### Tuning the lattice parameter a of SnPb (I-4m2) by varying the pressure

For SnPb (I-4m2), the pressure was varied to bring the lattice parameter a to 6.032 Å, within 0.008 Å. Each run was a PBE calculation in VASP 6.6.1. Calculations could be done only for the settings 0, 1, 2 and 4 GPa, and no values between or beyond these were available.

At 0 GPa, the first calculation gave 6.117 Å. At this point the value was too high. From physics, pressure usually shortens the lattice parameters. Following this, 1 GPa was run next and gave 6.070 Å. A linear estimate based on the last two runs gave about 1.8 GPa. The run at the nearest available setting, 2 GPa, gave 6.028 Å. This was within the tolerance of the target, so the search ended.